Which of 13 crystals that contain aluminium has a band gap of 3.0 eV, within 0.2 eV? We calculate the band gap with LAK in VASP 6.6.1, one candidate after another. The table below collects the mean nearest-neighbour distance of every candidate from earlier calculations.

| candidate | structure | mean nearest-neighbour distance (Å) |
|---|---|---|
| GaAl3N4 | Pm-3m | 2.05 |
| LaYAl2O6 | Imm2 | 2.00 |
| ScAl3N4 | P-43m | 1.94 |
| InAlSb2 | R3m | 2.76 |
| ScAl2InO6 | R3 | 1.93 |
| AlMo3 | Fm-3m | 2.75 |
| Al2GaB3N6 | P3m1 | 1.67 |
| AlInB2O6 | R-3 | 1.52 |
| Al4Sb3As | Cmmm | 2.89 |
| Al2BP3 | I-4m2 | 2.22 |
| Al3GaSb4 | P-43m | 2.71 |
| AlB2PN2 | P3m1 | 1.66 |
| GaAl3N4 | P-4m2 | 1.91 |

Earlier results establish a rule that holds for crystals that contain aluminium: as the mean nearest-neighbour distance rises, the band gap mostly falls. This rule steers the search.

The first candidate is ScAl3N4, and its band gap comes out as 4.0 eV.

We continue with Al2BP3, whose mean nearest-neighbour distance is larger at 2.22 Å, because the last result is too high. This yields 1.6 eV.

A straight line through the last two results puts the target at a mean nearest-neighbour distance of about 2.06 Å. Of the remaining candidates, GaAl3N4 (Pm-3m) comes closest, with 2.05 Å, and gives 2.9 eV.

This crystal meets the target of 3.0 eV, and the search stops.